## Finding the right biaxial strain in the (001) plane for a chosen volume per atom in VGaC2 (Cm)

The goal is a volume per atom of 12.299 Å³ for VGaC2 (Cm), give or take 0.030 Å³. The question is what biaxial strain in the (001) plane gets there. We use PET-OMAD-S calculations in UPET 0.3.1 to find out. Runs were possible at a fixed set of settings only. These were 0, +1.5, +3 and +4.5 %.

A first calculation at 0 % gives 11.853 Å³.

It is known that stretching a crystal usually gives it more volume. With the value too low, the search turns to +1.5 %. The result there is 12.032 Å³.

Right direction, too small a step. At +4.5 %, further on, the result is 12.357 Å³.

One result is above the target and the other below, at +1.5 % and +4.5 %. A run at +3 %, in between, gives 12.196 Å³.

The search ends without a match. The target of 12.299 Å³ lies between the results for +3 % and +4.5 %, two neighbouring settings. Neither result is within the tolerance. The closest is +4.5 %, with 12.357 Å³. A straight line between the two results reaches the target at about +4.0 %.

Below is a list of every run, from first to last.

| strain (%) | volume per atom (Å³) |
|---|---|
| 0 | 11.853 |
| 1.5 | 12.032 |
| 4.5 | 12.357 |
| 3 | 12.196 |